Using HSE06+D3 in VASP, we compute the band gap of 10 crystals of space group P3m1 one by one until a candidate reaches 1.701 eV within 0.040 eV.

We list the known mean atomic mass of the candidates below.

```
candidate    mean atomic mass (u)
AlSnPS                         52
Al2TeSe                        65
Ga8Se5S3                       66
ZrWMoO8                        45
AlSiPS                         30
Si4Se7S                        58
AlGePS                         41
Zr2Sn2SeS7                     60
Ga7InTe3Se5                    86
In2TeSe                       109
```

The choice of candidates follows a trend seen in earlier results for crystals of space group P3m1. In these, a higher mean atomic mass usually comes with a smaller band gap.

Our first calculation, for AlSiPS, gives 1.865 eV.

Since the result is too high, the next candidate has a higher mean atomic mass. AlGePS (41 u) gives 1.724 eV.

The value matches the target of 1.701 eV within the tolerance, so this crystal ends the search after two runs.